## Setting the biaxial strain in the (100) plane to obtain a target density for In2Cu2Se3S (C2)

Our question concerns In2Cu2Se3S (C2): what biaxial strain in the (100) plane brings its density to 5.66 g/cm³, give or take 0.01 g/cm³? To find out, we run LDA calculations in VASP 6.6.1. Keep in mind that runs are available only at 0, +1.5, +3 and +4.5 %, so the answer has to be one of these values.

As a starting point we take +4.5 %, and the result is 5.62 g/cm³.

Our current result is too low, and we know that stretching a crystal usually lowers its density. This tells us which side of the range to search, and the next run, with +1.5 %, gives 5.70 g/cm³.

A straight line through the last two runs reaches the target at about +3.0 %. The nearest available setting is +3 %, and it gives 5.66 g/cm³.

That is close enough to the target of 5.66 g/cm³, and the search stops after three runs.